This section describes a search for the strain along [100] under uniaxial stress at which the calculated volume per atom of Si5Ge3 (Cm) equals 21.023 Å³ within 0.020 Å³. All runs used PET-OMAD-S as implemented in UPET. Runs are available at 0, +1, +2 and +3 % and at no other settings.

Starting at +3 %, we obtain 21.259 Å³. Because stretching a crystal usually gives it more volume, a result that is too high points towards +2 %. The calculation at that setting gives 21.140 Å³. From the last two runs, a linear estimate puts the target at approximately +1.0 %. At +1 %, the closest available setting, the value is 21.020 Å³. This meets the target within the tolerance, and the search is therefore complete.